## A hunt through crystals of space group I-4m2 for a given bulk modulus

Can one of 11 crystals of space group I-4m2 reach a bulk modulus of 106.40 GPa? A match within 6.00 GPa counts. We test candidates one after another with PBEsol, run in VASP. For each candidate, the mean nearest-neighbour distance comes from earlier calculations. They are listed here.

| candidate | mean nearest-neighbour distance (Å) |
|---|---|
| LaNbGe2O8 | 1.8438 |
| ZnHg2Te3 | 2.7325 |
| Cd4HgSe5 | 2.6401 |
| SrTaNiAs2 | 2.6518 |
| Ga2InB2P5 | 2.1799 |
| Y2ScInN4 | 2.3091 |
| Ti2SiGeO8 | 1.7337 |
| Al2GaBiAs2 | 2.5231 |
| Al2GaN3 | 1.9033 |
| TaVO4 | 1.9751 |
| In3SbN2 | 2.3015 |

Earlier results give a useful hint, at least for crystals of space group I-4m2. The mean nearest-neighbour distances and bulk moduli mostly move in opposite directions. So a candidate with a larger mean nearest-neighbour distance likely has a lower bulk modulus.

The search begins with Cd4HgSe5. The calculation gives 52.10 GPa. That falls short. Next is In3SbN2, whose mean nearest-neighbour distance is smaller at 2.3015 Å. The calculation yields 83.38 GPa. A linear estimate points to a mean nearest-neighbour distance near 2.0523 Å. The nearest remaining candidate is TaVO4, with 1.9751 Å. Its result is 173.59 GPa. Fitting a straight line to the last two results gives a mean nearest-neighbour distance of about 2.2182 Å. So Ga2InB2P5 is next, at 2.1799 Å. Its result is 103.19 GPa. That matches the target of 106.40 GPa. The search ends here, after four runs.